Which pressure brings the density of CaZrPd4Bi2 (R-3m) to 9.98 g/cm³, within 0.05 g/cm³? PET-OMat-S calculations in UPET give the answer. Settings are limited to 0, 2, 4 and 8 GPa.

The first run, at 0 GPa, gives 9.70 g/cm³. Because pressure raises the density, a value that is too low points to 2 GPa as the next setting. It gives 9.96 g/cm³. With this result inside the tolerance, the search is complete.